**Finding the biaxial strain in the (11-20) plane that sets the effective hole mass of GaAs (wurtzite)**

For GaAs (wurtzite), the biaxial strain in the (11-20) plane is changed until the effective hole mass is 0.173 mₑ, within 0.005 mₑ. All runs are done with r2SCAN in VASP 6.6.1. Only the values -3, -1.5, 0, +1.5 and +3 % can be sampled in the calculations.

We start at 0 %. The result is 0.140 mₑ. Too low so far. To find the direction, a second run is made at −1.5 %, giving 0.158 mₑ. The last two runs, joined by a straight line, point to about −2.7 %. At −3 %, the nearest available setting, the result is 0.174 mₑ. This meets the target of 0.173 mₑ within the tolerance. The search ends.